This search identifies, among 12 indium-doped crystals, a crystal whose substitution energy equals 5.37 eV within 0.20 eV, calculating one candidate at a time (PET-OMat-S, UPET 0.3.1).

The distance to the site's neighbours of each candidate is known from earlier calculations, as listed below.

| candidate | crystal structure | defect | mean distance to neighbours (Å) |
|---|---|---|---|
| AlMoSi | P3_212 | In-doped, cell of 27 atoms | 2.77 |
| Mg2ZnO3 | P-3m1 | In-doped, cell of 48 atoms | 2.21 |
| SiGe2Sn | P3m1 | In-doped, cell of 32 atoms | 2.61 |
| CdAs2 | I4_122 | In-doped, cell of 24 atoms | 2.81 |
| Nb2AlC | P6_3/mmc | In-doped, cell of 32 atoms | 3.05 |
| Si3N4 | P6_3/m | In-doped, cell of 28 atoms | 2.04 |
| MgCdSn2O6 | R3 | In-doped, cell of 40 atoms | 2.26 |
| ZnAl | R-3m | In-doped, cell of 32 atoms | 2.92 |
| SnSb2Te4 | – | In-doped, sheet, cell of 28 atoms | 3.14 |
| Zn2SeS | P3m1 | In-doped, cell of 36 atoms | 2.58 |
| TiNb2MoSi8 | C222 | In-doped, cell of 24 atoms | 2.91 |
| Si5GeN8 | Pm | In-doped, cell of 42 atoms | 2.04 |

Among indium-doped crystals, a larger distance to the site's neighbours has mostly gone with a lower substitution energy in earlier results, and this guides the search. The first candidate, In-doped Nb2AlC, gives 0.50 eV. The result falls short of the target. Next is In-doped Si3N4, with a smaller distance to the site's neighbours of 2.04 Å, which yields 5.39 eV. This crystal meets the target of 5.37 eV, ending the search after two runs.